Locating a required formation energy among crystals of space group P3m1 that contain carbon

From a set of 11 crystals of space group P3m1 that contain carbon, a crystal with a formation energy of -0.595 eV/atom, within 0.040 eV/atom, is to be found. For this, PBEsol calculations in VASP 6.6.1 are carried out on one candidate after another. For each candidate, the volume per atom has already been calculated. The values are as follows.

| candidate | volume per atom (Å³) |
|---|---|
| Zr2TaC2N | 11.88 |
| Ta2WMo2C5 | 10.65 |
| ZrVSnC | 18.77 |
| TiTaNb2C2 | 13.48 |
| Ta2NbVC2 | 12.97 |
| CsRb3CuIrC4 | 26.14 |
| HfW5CN5 | 10.57 |
| TiTaCN | 10.53 |
| TaSi3Ge3C | 18.46 |
| AlIn3C2O2 | 15.25 |
| TaNbSi3C5 | 11.75 |

For crystals of space group P3m1 that contain carbon, the formation energy is mostly higher where the volume per atom is larger, according to earlier results. This relation informs the selection.

The first crystal taken up is TiTaCN, and its formation energy is found to be -0.859 eV/atom. Because the result lies below the target, the choice falls on a crystal with a larger volume per atom, namely TiTaNb2C2 (13.48 Å³). The calculated value is -0.593 eV/atom. This crystal is therefore the one sought, and the search ends here.